The aim is to find the biaxial strain in the (100) plane at which the mean nearest-neighbour distance of AlInP2 (P-4m2) reaches 2.4530 Å, within 0.0010 Å. Calculations with PET-OMat-S in UPET are used to answer this. Because the runs were restricted to 0, +0.8, +1.6 and +2.4 %, intermediate settings are not considered here.

For the first run, at 0 %, the value obtained is 2.4418 Å. It is known that stretching a crystal usually moves its atoms apart. With the current value too low, the search therefore continues at +0.8 %, where the result is 2.4485 Å.

A linear estimate based on the last two results gives about +1.34 %. At +1.6 %, the nearest available setting, the value is 2.4556 Å. The target 2.4530 Å falls between the results for +0.8 % and +1.6 %, which are adjacent settings. Both miss the tolerance. Closest: +1.6 %, at 2.4556 Å. A straight line between the two results crosses the target near +1.31 %.